### Locating a wanted elastic constant C33 among crystals of space group R3

Among 10 crystals of space group R3, the search is for a crystal with an elastic constant C33 of 199.0 GPa, within 6.0 GPa, and the candidates are taken one by one and calculated with SevenNet-l3i5 using SevenNet 0.13.0.

The mean nearest-neighbour distance of each candidate, known from earlier calculations, is listed in the following table.

| candidate | mean nearest-neighbour distance (Å) |
|---|---|
| Y3Al4GaO12 | 1.95 |
| MgZn3Cd2O6 | 2.03 |
| YAlO3 | 2.00 |
| Co3NiSi3Ge | 2.35 |
| AlFeBi2O6 | 2.02 |
| AlBi3O6 | 2.08 |
| MgZnSn2O6 | 2.06 |
| Cd6Se5S | 2.64 |
| Ge3Sn3As8 | 2.56 |
| Ni4Si3Ge | 2.36 |

Earlier results for crystals of space group R3 show that those with a larger mean nearest-neighbour distance mostly have a lower elastic constant C33, and this trend guides the choice of candidates.

For the first candidate, Ge3Sn3As8, the result is 45.2 GPa. The result is too low, so a candidate with a smaller mean nearest-neighbour distance is needed, and MgZnSn2O6, at 2.06 Å, gives 202.5 GPa. This crystal is therefore the one that was sought, and the search ends here.